Adjustment of thickness of a film with (110) faces to reach a specified ionisation energy for Mg3BN3 (P4/mmm)

A target ionisation energy of 3.912 eV for Mg3BN3 (P4/mmm), within 0.020 eV, is approached by varying the thickness of a film with (110) faces, with each run computed using PBEsol in VASP. No settings other than 4.4, 6.5, 8.7 and 10.9 Å were available for the calculations.

The search is started at 4.4 Å, where 4.218 eV is obtained.

The value from the first run at an extreme setting was found to be too high, which left settings on one side only. 6.5 Å was taken next and gave 3.905 eV.

With this value, the target of 3.912 eV is reached within the tolerance after two runs, and the search was stopped.